We search 11 films with (100) faces for an ionisation energy of 6.31 eV, within 0.08 eV. Each candidate is calculated in turn with LAK in VASP. A separate relaxation with r2SCAN gave the crystal structures used here.

The table below gives the band gap of every candidate. These values come from earlier calculations.

| candidate | crystal structure | film | band gap (eV) |
|---|---|---|---|
| ZrO2(100) | P4_2/nmc | 10.8 Å | 4.1 |
| Li2CN2(100) | I4/mmm | 7.3 Å | 3.8 |
| In3SbAsP(100) | Imm2 | 4.4 Å | 1.3 |
| In3As2P(100) | Imm2 | 8.5 Å | 1.5 |
| Cd2SeS(100) | Pmn2_1 | 8.4 Å | 2.1 |
| LiC(100) | Immm | 10.9 Å | 3.8 |
| Ge(100) | P4_32_12 | 14.8 Å, H-capped | 1.5 |
| P3N5(100) | Imm2 | 3.9 Å | 0.2 |
| Sn4PbTe4Se(100) | I4/mmm | 8.8 Å | 0.6 |
| KMgBi(100) | P4/nmm | 12.2 Å | 0.5 |
| SiO2(100) | rutile | 8.4 Å | 5.7 |

Among films with (100) faces, earlier results link a larger band gap to a higher ionisation energy in most cases. This guides the search. The search begins with In3As2P(100), which gives an ionisation energy of 5.33 eV. This is too low. So a crystal with a larger band gap is next: Cd2SeS(100), with a band gap of 2.1 eV. It gives 6.23 eV. Cd2SeS(100) meets the target with 6.23 eV. This took two runs.